## Finding the pressure that gives VW3Se2S6 (P3m1) the right volume per atom

Calculations with rVV10 in the unnamed plane-wave code are used to track down the pressure at which the volume per atom of VW3Se2S6 (P3m1) comes to 18.2 Å³, allowing a margin of 0.1 Å³. Because runs can only be performed at 0, 1, 2 and 4 GPa, the question comes down to choosing among these settings.

A first calculation at 0 GPa yields 19.1 Å³. So far the result is too high. Physics offers a guide here: pressure lowers the volume per atom. Following that hint, the next run uses 2 GPa and yields 18.4 Å³.

Heading the right way but not yet far enough, the search pushes on to 4 GPa, where the result is 17.9 Å³. The search closes without a match. The target of 18.2 Å³ lies between the results for 2 GPa and 4 GPa, two adjacent settings, but both miss by more than the tolerance allows. Of the pair, 2 GPa comes nearest with 18.4 Å³. Interpolating linearly between them puts the target at about 2.8 GPa.